For CdSn3S4 (Pm-3m), the biaxial strain in the (001) plane is varied until the volume per atom is 21.7 Å³ within 0.1 Å³. Each run is a PBEsol calculation in Quantum ESPRESSO. Runs are possible only at -2.4, -1.6, -0.8 and 0 %.

At 0 % the result is 22.5 Å³. Current result too high, and stretching a crystal usually gives it more volume, so the search moves to -1.6 %. Result: 21.9 Å³. A straight line through the last two runs reaches the target at about -2.13 %. The nearest available setting is -2.4 %, which gives 21.6 Å³. Close enough to 21.7 Å³, and the search stops here.

Runs described so far, listed in the order made:

```
strain (%),volume per atom (Å³)
0,22.5
-1.6,21.9
-2.4,21.6
```